Our question: at what biaxial strain in the (11-20) plane does the Fermi velocity of NbVCN (P3m1) reach 3.504 ×10⁵ m/s, within 0.010 ×10⁵ m/s? We answer it with PW91 calculations in GPAW. Keep in mind where the structures come from. They were relaxed earlier with PBE. Keep in mind that we cannot pick any setting we like. Runs exist for -1.5, 0, +1.5 and +3 % and nothing else.

Run one, at 0 %, gives 3.437 ×10⁵ m/s. The value is below the target. With a single point we cannot yet see the direction. We try +1.5 %. The result is 3.342 ×10⁵ m/s. Draw a straight line through the last two runs. It reaches the target at about -1.1 %. The nearest available setting is -1.5 %. It gives 3.509 ×10⁵ m/s. The result lies within the tolerance. The search is over after three runs.